This section searches 10 crystals that contain zinc for an effective hole mass of 0.96 mₑ within 0.03 mₑ, calculating one candidate after another with PW91 in SIESTA 5.4.2. Crystal structures were relaxed beforehand with PBEsol.

Known band gap of the candidates (earlier calculations):

```
candidate     structure  band gap (eV)
MgZnCd2S4          P3m1            1.7
Na2Zn2SiSe         P4mm            0.4
Mg4ZnO5          I4/mmm            2.9
Ca4ZnO5            R-3m            3.5
ScZnInO4            R3m            2.0
Lu2ZnS4          spinel            0.5
Mg4ZnO5            R-3m            3.5
Mg2Zn3Se2S3         R3m            2.1
Na2Zn2SeC          P4mm            0.6
Na4Zn4SiSe2C       I4mm            0.9
```

The choice is guided by earlier results for crystals that contain zinc, in which a larger band gap was mostly accompanied by a larger effective hole mass.

Starting with Na2Zn2SiSe, the calculated effective hole mass is 0.25 mₑ.

The value is below the target, which calls for a larger band gap. Mg4ZnO5 (I4/mmm), at 2.9 eV, gives 0.84 mₑ.

The result falls short of the target. The next candidate has a larger band gap: Ca4ZnO5 (3.5 eV), giving 0.96 mₑ.

This is the crystal sought. The search is complete after three runs.